For Mn4N (Pm-3m), the question is which strain along [111] under uniaxial stress brings the maximum lasting d-shell moment to 2.981 μB, within 0.006 μB. Runs with PBEsol+DMFT in w2dynamics settle it. Before these calculations were made, the structures were relaxed with PBEsol, a different method. The calculations assume a paramagnet at 600 K. Only a discrete set of settings can be examined here, namely -1.6, -0.8, 0, +0.8 and +1.6 %.

Starting at -1.6 %, we find 2.962 μB.

The first run used a setting at one end of the available range, and its value came out too low. Only the settings on one side of it therefore remain, and the next is -0.8 %, which gives 2.983 μB. This is close enough to the target, and no further run is needed.